Tuning the biaxial strain in the (010) plane to reach a chosen strain normal to the plane in AlGaSbP (Pmm2)

Take AlGaSbP (Pmm2). We change its biaxial strain in the (010) plane until the strain normal to the plane is 0.60 %, within 0.10 %. The calculations are PBEsol, done in the unnamed plane-wave code. There are runs at -2, -1, +1 and +2 %. Those are the only settings we can use.

The first run is at -2 %. It gives 1.30 %.

The value came out too high. What we know is that a crystal that is stretched in a plane usually gets thinner across it. So -1 % is the sensible next step. It gives 0.62 %.

That meets the target. At -1 % the value is 0.62 %. It took two runs.